We set out to find which strain along [0001] under uniaxial stress gives ScGa2InN4 (P3m1) a band gap of 1.56 eV, within 0.01 eV, by calculating with r2SCAN in GPAW 26.7.0. The structures used here come from an earlier relaxation with PBEsol, a different method from the one used for the values. Any answer has to come from a short list, since runs are available at -1, -0.5, 0, +0.5 and +1 % and nowhere in between.

The first run, at +0.5 %, gives 1.50 eV.

The value falls short of the target. With only one point, the direction is not yet clear, so we try 0 % next, which yields 1.52 eV.

Drawing a straight line through the two most recent results puts the target near −1.00 %. We run at −1 %, the closest setting on offer, and get 1.56 eV.

The result is within the tolerance, so the search finishes after three runs.